Adjustment of the band gap of Rb2PdCl6 (Fm-3m) through the thickness of a film with (111) faces

The question addressed here is which thickness of a film with (111) faces yields a band gap of 1.317 eV for Rb2PdCl6 (Fm-3m), within 0.020 eV. It is answered by vdW-DF calculations in SIESTA 5.4.2. Structural relaxation was carried out with PBEsol before the calculations reported here. The set of settings for which runs are possible is limited to 5.7, 11.4, 17.1 and 22.7 Å.

A first run at 22.7 Å gives 1.200 eV. Since the value at the extreme setting used first was too low, the search was continued on the only remaining side, with 17.1 Å. A value of 1.239 eV was obtained. Since the last step was in the right direction but insufficient, the setting is moved on to 5.7 Å, giving 1.504 eV. With the target between the values obtained at 5.7 Å and 17.1 Å, the next run is placed at 11.4 Å and gives 1.315 eV. The result therefore agrees with the target of 1.317 eV within the tolerance, so no further runs were made. In total, four runs were required.